**A search of films with (001) faces for a given ionisation energy**

Which of 11 films with (001) faces has an ionisation energy of 7.44 eV, within 0.20 eV? To find out, the ionisation energy was calculated for one candidate after another with PBE in VASP 6.6.1.

Earlier calculations give the mean nearest-neighbour distance for every candidate, as shown in the following table.

| candidate | crystal structure | film | mean nearest-neighbour distance (Å) |
|---|---|---|---|
| NiWO4(001) | P2/c | 9.9 Å | 1.865 |
| Si2SO3(001) | – | 7 Å, S at the surface | 1.677 |
| MgO(001) | rock salt | 8.5 Å | 2.115 |
| KNaTe(001) | Pnma | 4.7 Å | 3.141 |
| HfO2(001) | Pnma | 13.0 Å | 2.070 |
| SrO(001) | rock salt | 13.0 Å | 2.542 |
| NaBr(001) | rock salt | 15.1 Å | 2.982 |
| ZrTiO4(001) | P2/c | 5.2 Å | 1.902 |
| GaBiO3(001) | C2/m | 13.8 Å | 2.053 |
| GeO2(001) | rutile | 5.8 Å | 1.819 |
| YN(001) | rock salt | 12.3 Å | 2.376 |

Among films with (001) faces, previous results show that the ionisation energy is mostly lower where the mean nearest-neighbour distance is larger, so the choice was guided by the mean nearest-neighbour distance.

The calculation for GeO2(001), the first candidate, gives 8.07 eV. As this is too high, a crystal with a larger mean nearest-neighbour distance was needed, and HfO2(001), at 2.070 Å, gives 7.69 eV. Based on a straight line through the last two results, the mean nearest-neighbour distance needed is about 2.235 Å. The closest remaining candidate is MgO(001) (2.115 Å), giving 5.24 eV. The search therefore ended without a match. On the basis of the results so far and the rule guiding the search, the crystal being sought should have a mean nearest-neighbour distance between 2.070 Å and 2.115 Å, yet none of the untried candidates falls within that range. The closest result was that of HfO2(001), at 7.69 eV.